The task is to find the strain along [0001] under uniaxial stress at which HfTiCN (R3m) has a volume per atom of 10.814 Å³. A deviation of 0.010 Å³ is allowed. Each run is a calculation with PET-OMAD-S, done in UPET 0.3.1. The allowed settings are -1.5, 0, +1.5 and +3 %. We cannot run a calculation at any other setting.

At 0 %, the first calculation gives 10.732 Å³.

We have a value that is too low. It is known that stretching a crystal usually gives it more volume. This points to +1.5 % as the next setting. That run gives 10.818 Å³.

This is within the tolerance, so the search ends.

Between the runs, interpolation puts the exact value of 10.814 Å³ at about +1.43 %.